**Screening crystals that contain phosphorus for a prescribed density**

Which of the 13 crystals that contain phosphorus has a density of 6.51 g/cm³? A result within 0.10 g/cm³ is accepted, and the density is obtained for each candidate separately from SCAN calculations in VASP.

Below, each candidate is listed together with its known mean atomic mass.

| candidate | structure | mean atomic mass (u) |
|---|---|---|
| In4Sb3P | P-43m | 106.9 |
| YAlAsP | R3m | 55.4 |
| Al4As3P | P-43m | 45.5 |
| PO2 | fluorite | 21.0 |
| TaP2 | P6/mmm | 81.0 |
| Al3Ga2InP5N | Cm | 42.0 |
| NbP | WC type | 61.9 |
| YP | rock salt | 59.9 |
| CoP2 | Pa-3 | 40.3 |
| LiMgP | half-Heusler | 20.7 |
| Ca2PI | P3m1 | 59.5 |
| Ga2AsP | P-4m2 | 61.3 |
| Al3AsPN | P3m1 | 33.5 |

The selection is guided by earlier results for crystals that contain phosphorus, in which a higher mean atomic mass mostly accompanies a higher density.

A first calculation is made for TaP2, giving 9.30 g/cm³. Since the result exceeds the target, the next candidate should have a lower mean atomic mass. Al4As3P is chosen (45.5 u), and 3.40 g/cm³ is obtained. The linear estimate from the last two results is a mean atomic mass of about 64.2 u. Since NbP, at 61.9 u, is the closest candidate remaining, it is calculated next, giving 6.48 g/cm³. The crystal sought has thus been found, after three runs.